Search over biaxial strain in the (010) plane for a specified maximum zone-centre phonon frequency without LO shift of NbV (Cmmm)

Target for this series: a maximum zone-centre phonon frequency without LO shift of 212.4 cm⁻¹ for NbV (Cmmm), within 2.0 cm⁻¹, by adjusting the biaxial strain in the (010) plane. Calculations are done with MACE-MPA-0 in MACE 0.3.16. Calculations could be carried out only at the following settings: -2.4, -1.2, 0, +1.2 and +2.4 %.

The initial run at −1.2 % returned 200.9 cm⁻¹. The value falls short of the target, and one run alone does not indicate the direction. A second run at 0 % gave 192.2 cm⁻¹.

A straight line through the last two runs reaches the target at about −2.8 %. The nearest available setting, −2.4 %, gave 211.6 cm⁻¹. The result agrees with the target of 212.4 cm⁻¹ within the tolerance, so no further runs are needed. The search took three runs.